## Searching crystals of three elements for a given net spin moment per atom

We look among 13 crystals of three elements for one whose net spin moment per atom is 0.25 μB, to within 0.05 μB. Each candidate is calculated separately with r2SCAN in VASP 6.6.1. The crystal structures were relaxed beforehand with PBEsol, a different method from the one used here.

For every candidate, the density of states near the Fermi level is available from earlier calculations. They are listed below.

```
candidate  structure  DOS within 0.2 eV of the Fermi level (states/eV per atom)
Hf3CrN4        Pm-3m                                                       0.27
TiNbO4         P-4m2                                                       0.59
VWO5            Amm2                                                       0.21
Fe3CoNi2        P3m1                                                       0.71
VGaSe4          Cmmm                                                       0.56
ZnCuO2         P-4m2                                                       0.39
Co5Ni2Pt3       P3m1                                                       0.74
CoPdGe        P4/nmm                                                       0.60
FeNi5Pt2      P4/mmm                                                       0.91
VNiPd         P4/nmm                                                       0.85
FeCo2Pd5          Pm                                                       0.72
ZrCrN2        P4/mmm                                                       0.32
Fe2PdRu         Pmmm                                                       1.01
```

Earlier results for crystals of three elements show that those with a higher density of states near the Fermi level mostly have a larger net spin moment per atom. That guides the choice here.

The first run, for FeNi5Pt2, gives 0.95 μB. Too high, so we go to a lower density of states near the Fermi level: CoPdGe (0.60 states/eV per atom), which gives 0.28 μB. This is the crystal that was sought, with a value matching 0.25 μB.